Finding the biaxial strain in the (100) plane that gives In2Au2S3O3 (C2) a chosen minimum direct gap

The aim is to find the biaxial strain in the (100) plane that brings the minimum direct gap of In2Au2S3O3 (C2) to 1.69 eV, to within 0.02 eV. Each run is a calculation with HSE06@PBE in GPAW. The geometries come from an earlier relaxation with PBEsol. Calculations are available only at -2, -1, 0, +1 and +2 %.

At 0 %, the first calculation gives 1.60 eV. This is below the target. One run does not show which way to go, so a second run is made at −2 %. It gives 1.75 eV. Drawing a straight line through the last two results puts the target near −1.2 %. The run is made at −1 %, the nearest available setting, and gives 1.68 eV. The target is reached within the tolerance, and the search finishes here.